Here we search for one setting. What biaxial strain in the (0001) plane brings the band gap of BaTiO3 (R3m) to 2.41 eV? We accept any result within 0.02 eV. The runs use GPAW with PW91. The structures used here were not relaxed with the same method. They had been relaxed with PBE first. The available settings are -3, -1.5, 0, +1.5 and +3 %. No values in between can be computed here.

We start at 0 %. The result is 2.50 eV. The result lies above the target. One run gives no direction, so we test +1.5 %. That gives 2.57 eV. From a straight line through the last two results, we expect the target near -1.9 %. The nearest setting on offer is -1.5 %. There we get 2.41 eV. That is within the tolerance, so the search ends.